**Locating a specified Young's modulus among crystals that contain lithium**

Among 10 crystals that contain lithium, one with a Young's modulus of 17.72 GPa, within 4.00 GPa, is sought. Calculations use PET-OMAD-S in UPET, one candidate per run. Known volumes per atom of the candidates, from earlier calculations, are as follows.

| candidate | structure | volume per atom (Å³) |
|---|---|---|
| Li2Ge5 | P4/mbm | 16.3 |
| NaLi2Co3O6 | C2/m | 8.4 |
| LiAg3Br4 | Pm-3m | 22.5 |
| NaLi4Ag3S4 | P-43m | 17.6 |
| LiCu | P4/mmm | 12.3 |
| LiZn2Ru | Heusler | 13.0 |
| LiZnAs | half-Heusler | 16.9 |
| NaLiZn3Te4 | F-43m | 27.7 |
| Li3NbTe3S | R3m | 31.7 |
| Li2CdGe2Sn | R3m | 20.8 |

For crystals that contain lithium, earlier results show that those with a larger volume per atom mostly have a lower Young's modulus. The next candidate is chosen on this basis.

The first candidate is LiZn2Ru, with a Young's modulus of 113.84 GPa.

Since the value exceeds the target, LiAg3Br4 is chosen next for its larger volume per atom of 22.5 Å³. Result: 29.88 GPa.

To bring the value down, a crystal with a larger volume per atom is taken: NaLiZn3Te4, at 27.7 Å³. Its result is 29.56 GPa.

The result is above the target, so the next candidate has a larger volume per atom: Li3NbTe3S, at 31.7 Å³. It gives 11.55 GPa.

After four runs, the search ends with no crystal found. On the evidence and the guiding rule, the required volume per atom lies between 27.7 Å³ and 31.7 Å³, and no remaining candidate has a volume per atom in that range. The nearest value obtained was that of Li3NbTe3S, 11.55 GPa.